Which of the crystals that contain cadmium has the wanted formation energy

Search among 13 crystals that contain cadmium for a formation energy of -0.591 eV/atom, tolerance 0.070 eV/atom. Each candidate run separately with PBEsol in Quantum ESPRESSO.

Earlier calculations give the mean nearest-neighbour distance of each candidate. They are listed below.

| candidate | structure | mean nearest-neighbour distance (Å) |
|---|---|---|
| Sc2Cd3O6 | R3m | 2.127 |
| Cd2Hg2TeSeS2 | Amm2 | 2.597 |
| MgCd5S6 | P3m1 | 2.505 |
| Cd2Hg2Te3S | Pm | 2.679 |
| CaCdS2O8 | Amm2 | 1.624 |
| CdPb3Se4 | R-3m | 2.964 |
| Mg2CdPbF8 | I4/mmm | 2.249 |
| Cd5PbSe3S3 | Cm | 2.571 |
| Cr2CdS4 | spinel | 2.401 |
| Zn3Cd3SnSe7 | R3m | 2.529 |
| ZnCdMo2O8 | P2 | 1.868 |
| MgCd2Te2Se | P3m1 | 2.714 |
| Zn3Cd2Se2S3 | R3m | 2.398 |

For crystals that contain cadmium, a larger mean nearest-neighbour distance mostly goes with a higher formation energy. That is from earlier results. We use it to pick the next candidate. Run 1 is MgCd5S6. Its formation energy comes out at -0.761 eV/atom. Under target, so larger mean nearest-neighbour distance next. Candidate Cd5PbSe3S3, mean nearest-neighbour distance 2.571 Å. Result: -0.528 eV/atom. That matches the target of -0.591 eV/atom. This is the crystal we looked for.